We want to find the biaxial strain in the (0001) plane at which the volume per atom of Hg2SeS (P3m1) reaches 26.82 Å³, within 0.06 Å³. To answer this, we run PET-MAD-S 1.6 calculations in UPET. We are restricted here to a fixed set of settings, namely -3.6, -2.4, -1.2 and 0 %.

The first run, at 0 %, gives 27.95 Å³. The result is too high. Physics helps with the next choice here: stretching a crystal usually gives it more volume. Following this, we move to −2.4 %, which gives 27.20 Å³. Fitting a straight line to the last two points, we expect the target at roughly −3.6 %. The closest available choice, −3.6 %, yields 26.81 Å³. This value is close enough to the target, so the search is finished.

For reference, here are all of these runs again, in the order in which they were made.

| strain (%) | volume per atom (Å³) |
|---|---|
| 0 | 27.95 |
| −2.4 | 27.20 |
| −3.6 | 26.81 |